Which pressure brings the product of resistivity and mean free path of PdTe2 (CdI2 type) to 12.994 ×10⁻¹⁶ Ω m², within 0.100 ×10⁻¹⁶ Ω m², can be answered with PBE calculations in GPAW, and that is what was done here. The choice is restricted to 0, 1.5, 3 and 6 GPa, since those are the only settings at which runs can be made.

A first calculation at 0 GPa comes out at 13.806 ×10⁻¹⁶ Ω m². The first run used the setting at the very end of the range, and its result was too high, so the search continued with the settings on the only side left, beginning with 3 GPa. It gave 12.473 ×10⁻¹⁶ Ω m². A straight line through the last two runs reaches the target at about 1.8 GPa. The nearest available setting is 1.5 GPa, which gives 12.956 ×10⁻¹⁶ Ω m². That is within the tolerance of the target, so the search stops here.